## Finding a suitable defect formation energy among aluminium vacancies in crystals that contain ruthenium

The question addressed here is which of 13 aluminium vacancies in crystals that contain ruthenium reaches a defect formation energy of 3.76 eV, allowing a deviation of 0.10 eV. Candidates were calculated singly with PBEsol in VASP.

Values of the maximum shift of a host atom from earlier calculations are available for all candidates and are shown in the table.

\begin{tabular}{lrrr}
\hline
candidate & crystal structure & defect & max. shift of a host atom (Å) \\
\hline
Al6CoRu3 & P3m1 & Al vacancy (site 2 of 6), cell of 29 atoms & 0.21 \\
AlGaRu2 & P4/mmm & Al vacancy, cell of 31 atoms & 0.05 \\
TiNbAl2Ru4 & P4/mmm & Al vacancy (site 1 of 2), cell of 31 atoms & 0.05 \\
Al3Ru2 & I4/mmm & Al vacancy (next to 9 Al and 5 Ru), cell of 24 atoms & 0.21 \\
Al2CoRu & Heusler & Al vacancy, cell of 31 atoms & 0.11 \\
Al6CoNi2Ru3 & P-3m1 & Al vacancy (next to 6 Al, 3 Co, 1 Ni and 4 Ru), cell of 35 atoms & 0.09 \\
Al4NiRhRu2 & Pmm2 & Al vacancy (next to 6 Al, 2 Rh and 6 Ru), cell of 31 atoms & 0.06 \\
Al4CuRu & P4/mmm & Al vacancy, cell of 23 atoms & 0.34 \\
Al4CoNiRu2 & R-3m & Al vacancy (8-fold site), cell of 31 atoms & 0.08 \\
Al8Cu2PtRu & C222 & Al vacancy (next to 11 Al, 2 Cu and 2 Pt), cell of 35 atoms & 0.20 \\
Al6CuRu5 & Cmmm & Al vacancy (next to 6 Al and 8 Ru), cell of 23 atoms & 0.11 \\
Al6Ni2IrRu3 & P4mm & Al vacancy (next to 6 Al, 2 Ir, 2 Ni and 4 Ru), cell of 23 atoms & 0.09 \\
Al4CoRu & R-3m & Al vacancy (10-fold site), cell of 23 atoms & 1.01 \\
\hline
\end{tabular}

Earlier results for aluminium vacancies in crystals that contain ruthenium show that those with a larger maximum shift of a host atom mostly have a lower defect formation energy. This tendency guides the choice of the next candidate.

A first calculation on the Al vacancy in AlGaRu2 yields 4.44 eV.

The value lies above the target. The Al vacancy in Al8Cu2PtRu, whose maximum shift of a host atom is larger at 0.20 Å, is therefore calculated next and gives 1.33 eV.

Linear estimate from the last two points: target at a maximum shift of a host atom of about 0.08 Å. Closest remaining candidate: the Al vacancy in Al4CoNiRu2, at 0.08 Å. Result: 3.70 eV.

The result falls within the tolerance, so this crystal is the one that was looked for, and the search ends after three runs.